The aim here is to find the pressure at which AlGaCO (R3m) has a lattice parameter a of 3.22 Å, within 0.01 Å. The lattice parameter a was calculated with r2SCAN in the unnamed plane-wave code. The setting can take only the values 0, 5, 10 and 20 GPa, and no other values were available for the calculations.

The search begins at 20 GPa, with a result of 3.16 Å.

At this point the value is too low. It is known that pressure usually shortens the lattice parameters. Following this, we chose 10 GPa, which gives 3.20 Å.

Fitting a straight line to the last two points gives an estimate of about 5.0 GPa. The next run is at the nearest available setting, 5 GPa, and gives 3.22 Å.

This is within the tolerance of the target, and the search ends here.